# Target Young's modulus in crystals of three elements

Goal: find one of 14 crystals of three elements with a Young's modulus of 150.15 GPa, within 8.00 GPa. Candidates are calculated one by one with MACE-MPA-0 in MACE.

Earlier calculations provide the volume per atom for all candidates, as listed here.

| candidate | structure | volume per atom (Å³) |
|---|---|---|
| TiCo2W | P4/mmm | 13.0 |
| LiGa2Ag | Heusler | 16.8 |
| Sc3BiO6 | R32 | 13.1 |
| CaMgO4 | P2_1/c | 11.6 |
| ZrRu2W | P4/mmm | 16.6 |
| Lu3Sb2S | P-3m1 | 25.1 |
| Ba3GaO5 | I4/mcm | 18.1 |
| TiTa5Ru6 | P2/m | 15.8 |
| LiAg3I4 | C2/m | 29.1 |
| Mg4ZnSe5 | C2/m | 20.5 |
| MnFeTe2 | P-3m1 | 20.8 |
| In5SbAs4 | I-4m2 | 31.0 |
| NbAlMo | P3m1 | 16.3 |
| ScNiSb | half-Heusler | 19.0 |

Earlier results for crystals of three elements show that those with a larger volume per atom mostly have a lower Young's modulus. This guides the choice. The first candidate is Sc3BiO6. Its Young's modulus comes out as 160.94 GPa. Above the target, so we move to a larger volume per atom. TiTa5Ru6 has 15.8 Å³ and gives 245.02 GPa. TiTa5Ru6 goes the wrong way. The volume per atom alone does not decide the result. We continue. Since the value is too high, the next candidate should have a larger volume per atom. We chose Lu3Sb2S, with 25.1 Å³, and found 102.06 GPa. By a straight line through the last two points, the target lies at a volume per atom near 22.0 Å³. We pick MnFeTe2, with 20.8 Å³. It gives 75.71 GPa. The result for MnFeTe2 does not follow the rule of thumb. So volume per atom does not explain everything. The search continues. To bring the value up, a crystal with a smaller volume per atom is needed. NbAlMo, with a volume per atom of 16.3 Å³, gives 151.55 GPa. This is the one that was looked for. The search stops after five runs.